Using the unnamed code with r2SCAN+D3(BJ), the formation energy is calculated for one of 13 crystals that contain thorium after another, until one comes within 0.09 eV/atom of -1.10 eV/atom.

For each candidate, the mean nearest-neighbour distance is known from earlier calculations:

| candidate | structure | mean nearest-neighbour distance (Å) |
|---|---|---|
| ThSiO4 | I4_1/amd | 1.757 |
| ThLaAg4 | P6/mmm | 2.954 |
| ThCaBr6 | Pmma | 2.969 |
| ThS3 | P2_1/m | 2.468 |
| Th2Se3S3 | Pm | 2.555 |
| ThPt2Ge2 | P4/nmm | 2.634 |
| ThSe3 | P2_1/m | 2.670 |
| ThTe3 | P2_1/m | 2.973 |
| Th2SeS5 | Pm | 2.506 |
| ThTe2I2 | C2/m | 2.992 |
| ThGeO4 | I4_1/amd | 1.854 |
| Th2SiGeO8 | I-4m2 | 1.805 |
| ThCa2HfBr12 | Pmm2 | 2.879 |

In earlier results for crystals that contain thorium, the ones with a larger mean nearest-neighbour distance mostly had a higher formation energy as well. This serves as a guide for the search.

The first candidate is Th2Se3S3, and its formation energy comes out as -1.70 eV/atom. Too low. Moving to a larger mean nearest-neighbour distance, the next choice is ThCa2HfBr12 (2.879 Å), which yields -2.08 eV/atom. ThCa2HfBr12 breaks the rule of thumb, moving away from the target. So the mean nearest-neighbour distance is only a rough guide, and the search goes on from here. To bring the value up, a crystal with a larger mean nearest-neighbour distance is needed. ThTe3, with a mean nearest-neighbour distance of 2.973 Å, gives -1.15 eV/atom. That is close enough to -1.10 eV/atom, which makes this the crystal the search was after.